Goal: the biaxial strain in its plane at which the mean nearest-neighbour distance of InSe (single layer) reaches 2.6930 Å, within 0.0020 Å. Calculations with PBE in VASP answer this. The available settings are limited to -2, -1, 0, +1 and +2 %.

Starting at 0 % gives 2.6817 Å. So far the result is too low, and stretching a crystal usually moves its atoms apart. The search therefore moves to +1 %, giving 2.6920 Å. This is close enough to the target, and the search ends after two runs.